**Finding the biaxial strain in the (100) plane that gives HfPtS4 (P2/m) the wanted band gap**

This entry searches for the biaxial strain in the (100) plane at which the band gap of HfPtS4 (P2/m) is 0.75 eV, allowing 0.03 eV. SCAN calculations in GPAW 26.7.0 supply the values. Structural relaxation was done beforehand with PBE+D3(BJ). For reference, the settings that can be run are -3.6, -2.4, -1.2 and 0 %. Values in between cannot be computed directly.

The first run, at 0 %, gives 0.91 eV. The starting point was the extreme setting, and the value it produced was too high. Because no setting lies further out, the remaining candidates are all on one side. Running -1.2 % gives 0.90 eV. That moved toward the target without reaching it. Going further, to -3.6 %, gives 0.68 eV. A linear estimate from the last two points puts the target near -2.8 %. I run at -2.4 %, the closest setting, and get 0.84 eV. Result: no suitable setting. -3.6 % and -2.4 % are adjacent, and the target of 0.75 eV falls between their values, though neither is within the tolerance. Of the two, -3.6 % is closer, giving 0.68 eV. Linear interpolation suggests the target would be met at about -3.1 %.

The table below lists all runs described above, in the order in which they were made.

```
strain (%)  band gap (eV)
0                    0.91
-1.2                 0.90
-3.6                 0.68
-2.4                 0.84
```